Volume per atom of TiZnO3 (R-3) as a function of biaxial strain in the (0001) plane

At which biaxial strain in the (0001) plane does the volume per atom of TiZnO3 (R-3) come to 10.382 Å³, within 0.020 Å³? The question is addressed by calculations with r2SCAN+D3(BJ)-ATM, carried out in the unnamed plane-wave code. Runs can be carried out at -1.2, 0, +1.2 and +2.4 %, and at no other settings.

A first calculation is made at -1.2 % and gives 10.092 Å³.

It is known that stretching a crystal usually gives it more volume. With the current value too low, the search therefore continues at +1.2 %, where the result is 10.372 Å³. That value is acceptable, and the search is complete.